Finding a maximum zone-centre phonon frequency without LO shift match among crystals of space group Ima2

Which of 12 crystals of space group Ima2 has a maximum zone-centre phonon frequency without LO shift of 160.90 cm⁻¹, within 20.00 cm⁻¹? Candidates are calculated one by one with PET-OMAD-S in UPET.

For each candidate, mean nearest-neighbour distance is already known from earlier calculations:

```
candidate	mean nearest-neighbour distance (Å)
SrTaP2I	2.611
TaGeP2Cl	2.376
SrTaP2Br	2.562
ZrWGe	2.663
InTlTeSe	2.885
RhPbBi	2.902
ZrHfGa	2.775
TiSnN2	1.995
ZnGeN2	1.856
HfSnN2	2.079
ZrHfIn	2.863
HfTaSi	2.640
```

Earlier results for crystals of space group Ima2 show that a larger mean nearest-neighbour distance mostly comes with a lower maximum zone-centre phonon frequency without LO shift. This guides the choice of candidate.

1. Starting point ZrHfGa, result 233.70 cm⁻¹.
2. This is too high, so a crystal with a larger mean nearest-neighbour distance comes next: InTlTeSe, whose mean nearest-neighbour distance is 2.885 Å. It gives 211.08 cm⁻¹.
3. The result is above target, so RhPbBi, with a larger mean nearest-neighbour distance of 2.902 Å, is next. It gives 160.04 cm⁻¹.

Target met. This crystal ends the search after three runs.